Which of these 13 crystals of space group P2_1/c reaches a band gap of 2.43 eV, within 0.10 eV? We find out by running PBEsol in GPAW on one candidate after another.

Here is the volume per atom for each candidate, taken from earlier calculations.

```
candidate,volume per atom (Å³)
AgIrTe4,24.4
OsAsS,16.1
TiMnS4,15.6
PbS2O5,14.8
HfGeO4,11.0
PbSe2O5,15.5
RhBi2,24.3
Al9Pt2,16.4
NiSeS,15.5
MgGeN2,12.5
MnTeSe,19.5
CoAs2,15.1
PbTe2O5,17.5
```

The choice is guided by earlier results for crystals of space group P2_1/c, in which those with a larger volume per atom mostly have a smaller band gap.

1. We begin with Al9Pt2, which gives 0.00 eV.
2. That is too low, so next we take a crystal with a smaller volume per atom: HfGeO4, whose volume per atom is 11.0 Å³. It gives 2.51 eV.

This crystal meets the target, and we stop after two runs.